## Finding the pressure that gives LiI (rock salt) a set density

The pressure is sought at which the density of LiI (rock salt) comes to 4.13 g/cm³ (tolerance 0.02 g/cm³). Method: r2SCAN in VASP. Only the settings 0, 1, 2 and 3 GPa are available for runs.

At 1 GPa: 4.30 g/cm³. Pressure raises the density. With the value too high, the search moves to 0 GPa, which gives 4.13 g/cm³. The result is close enough to 4.13 g/cm³, so the search is complete after two runs.